**Finding the thickness of a film with (10-10) faces that gives CdO (wurtzite) the electron affinity we want**

You wanted to know at which thickness of a film with (10-10) faces CdO (wurtzite) has an electron affinity of 5.331 eV, to within 0.004 eV. I ran PBEsol in the unnamed plane-wave code at several settings to find out. Keep in mind that the calculations can only be done at 6.3, 9.4, 12.6 and 15.7 Å.

The first run, at 15.7 Å, gave 5.503 eV. After the first result came back too high at an end of the range, the search could only go one way. 9.4 Å was next in line and returned 5.341 eV. Right direction, not far enough. Going on to 6.3 Å gave 5.331 eV. Since that falls inside the tolerance, no further runs were needed. In total it took three runs.